The task is to pick out, among 15 crystals with the half-Heusler structure that contain tin, one with a bulk modulus of 26.07 GPa, within 6.00 GPa. Each candidate is calculated in turn with PBEsol in VASP.

Each candidate's formation energy has been calculated before, and those values are collected below.

| candidate | formation energy (eV/atom) |
|---|---|
| KInSn | -0.076 |
| CePdSn | -0.768 |
| InAuSn | -0.209 |
| BaSrSn | -0.588 |
| TiNiSn | -0.594 |
| MgZnSn | -0.127 |
| MgAuSn | -0.481 |
| LaPdSn | -0.809 |
| InNiSn | -0.230 |
| LuHgSn | -0.308 |
| MgCuSn | -0.204 |
| YPdSn | -0.892 |
| TaCoSn | -0.342 |
| ScAuSn | -0.828 |
| TaIrSn | -0.525 |

Earlier results for crystals with the half-Heusler structure that contain tin offer a useful guide: among them, a higher formation energy mostly goes with a lower bulk modulus. That pattern shapes the choice of which candidate to try. The search starts with YPdSn, which gives 92.64 GPa. The value lies above the target. A higher formation energy is needed, and MgAuSn, with -0.481 eV/atom, gives 77.96 GPa. That is too high, so the next candidate should have a higher formation energy: MgCuSn, with -0.204 eV/atom. It gives 72.29 GPa. Since the value is above the target, the search moves to a crystal with a higher formation energy, namely KInSn (-0.076 eV/atom), which gives 25.91 GPa. This is within the tolerance of the target value, so this crystal is the answer.